Which of the crystals that contain zirconium has the wanted band gap

This search looks among 11 crystals that contain zirconium for a band gap of 3.35 eV, within 0.10 eV, calculating one candidate at a time with PBEsol in the unnamed plane-wave code. For every candidate, the mean atomic mass is known in advance:

```json
[
  {"candidate": "ZrAg (P4/nmm)", "mean atomic mass (u)": 99.55},
  {"candidate": "ZrSeS (P3m1)", "mean atomic mass (u)": 67.42},
  {"candidate": "Zr3S (P6_322)", "mean atomic mass (u)": 76.43},
  {"candidate": "Zr3SiO8 (P-43m)", "mean atomic mass (u)": 35.81},
  {"candidate": "ZrC (Cmmm)", "mean atomic mass (u)": 51.62},
  {"candidate": "Sr3Zr2O7 (I4/mmm)", "mean atomic mass (u)": 46.44},
  {"candidate": "ZrTeSe (P4/nmm)", "mean atomic mass (u)": 99.27},
  {"candidate": "ZrO2 (C2/m)", "mean atomic mass (u)": 41.07},
  {"candidate": "ZrVF6 (Fm-3m)", "mean atomic mass (u)": 32.02},
  {"candidate": "ZrTlCuSe3 (Cmcm)", "mean atomic mass (u)": 99.34},
  {"candidate": "BaZrO3 (I4/mcm)", "mean atomic mass (u)": 55.31}
]
```

The choice is guided by earlier results for crystals that contain zirconium: those with a higher mean atomic mass mostly have a smaller band gap.

Zr3SiO8 is the first candidate. Its band gap is 3.94 eV.

Sr3Zr2O7 follows, as its mean atomic mass of 46.44 u is higher and the last result was too high. The result is 3.18 eV.

The last two results, joined by a straight line, suggest a mean atomic mass near 44.06 u. Next is ZrO2 (41.07 u), the closest remaining, with 3.33 eV.

The search is complete, since this crystal's result is within the tolerance.